## Search over share of Ga replaced by In for a target formation energy in Al2Ga2AsP3 (Pm)

At which share of Ga replaced by In does the formation energy of Al2Ga2AsP3 (Pm) come to -0.338 eV/atom, within 0.004 eV/atom? We answer this with PET-OMat-S+D3(BJ) runs in UPET. We can run the calculations only at 0, 25, 50, 75 and 100 %.

At 50 % the calculation returns -0.386 eV/atom.
The result lies below the target. To find out which way to go, we run at 0 % and get -0.450 eV/atom.
After a step the wrong way, we try the other side at 100 %, which gives -0.325 eV/atom.
The runs at 50 % and 100 % enclose the target. At 75 %, between the two, we obtain -0.347 eV/atom.
The search ends here without a setting that fits. Results for 75 % and 100 % lie on either side of -0.338 eV/atom, and neither is close enough. Of the two, 75 % is closest, giving -0.347 eV/atom. Interpolating linearly between them gives about 85 %.

Here are the runs from this entry, in the order they ran.

```
share replaced (%)  formation energy (eV/atom)
50                                      -0.386
0                                       -0.450
100                                     -0.325
75                                      -0.347
```